Among 11 crystals that contain lanthanum, we look for a minimum direct gap of 2.859 eV within 0.100 eV, computing each candidate with PBEsol0 in VASP 6.6.1. The structures come from a prior relaxation with PBE. For each candidate we already know the mean atomic mass, given below:

```
candidate  structure  mean atomic mass (u)
LaCuAsCl         R3m                 78.21
LaYO3           P3m1                 55.16
LaSc2AlO6         R3                 35.18
LaScO3          P3m1                 46.37
LaAl2BiO6         R3                 49.78
LaCuSbCl         R3m                 89.92
La2I3Br3         P-6                112.28
LaCuPCl          R3m                 67.22
LaAlO3          P3m1                 42.78
LaAsS3        P2_1/m                 62.00
LaCuNCl          R3m                 62.98
```

Among crystals that contain lanthanum, a higher mean atomic mass has mostly gone together with a smaller minimum direct gap in earlier results, and the search makes use of this.

The first candidate is LaAl2BiO6, and its minimum direct gap comes out as 5.151 eV. The result lies above the target. We move to a higher mean atomic mass and choose LaCuSbCl (89.92 u), which yields 2.906 eV. The value meets the target of 2.859 eV within the tolerance, so this crystal is the one we want.